Question: which of 9 crystals of space group R3m that contain phosphorus has an elastic constant C11 of 129 GPa, within 8 GPa? Elastic constant C11 was calculated one candidate at a time with GFN1-xTB in tblite 0.8.0.

The mean nearest-neighbour distance of each candidate is known from earlier calculations:

```
candidate,mean nearest-neighbour distance (Å)
B4SbAsP2,2.0127
B4AsP3,1.9866
Al3GaAs3P,2.4109
GaIn6P7,2.5447
Al4AsP3,2.3904
B4As2PN,1.8574
Al7As5P2,2.3967
In7As5P2,2.6064
Ga7As5P2,2.4704
```

The choice is guided by earlier results for crystals of space group R3m that contain phosphorus, where a larger mean nearest-neighbour distance mostly came with a lower elastic constant C11. First candidate: GaIn6P7, with an elastic constant C11 of 107 GPa. Too low, so next a crystal with a smaller mean nearest-neighbour distance: Al3GaAs3P (2.4109 Å), which gives 114 GPa. Below target, so the next candidate has a smaller mean nearest-neighbour distance: Al4AsP3 at 2.3904 Å. It gives 124 GPa. This crystal meets the target within the tolerance. Total: three runs.